### A wanted mean nearest-neighbour distance for NbAlPb2O6 (P4/mmm), reached by changing the biaxial strain in the (001) plane

At which biaxial strain in the (001) plane does the mean nearest-neighbour distance of NbAlPb2O6 (P4/mmm) come to 2.1090 Å? The tolerance is 0.0005 Å. Runs are done with PBE in VASP 6.6.1. The choice is limited to -1, 0, +1 and +2 %. Runs at other settings are not possible.

First setting 0 %. The value comes out as 2.1067 Å. The value so far is too low. It is known that stretching a crystal usually moves its atoms apart. So the next setting is +1 %. It gives 2.1092 Å. This is close enough. The search is complete after two runs. Exactly 2.1090 Å corresponds to about +0.92 %, interpolated between runs.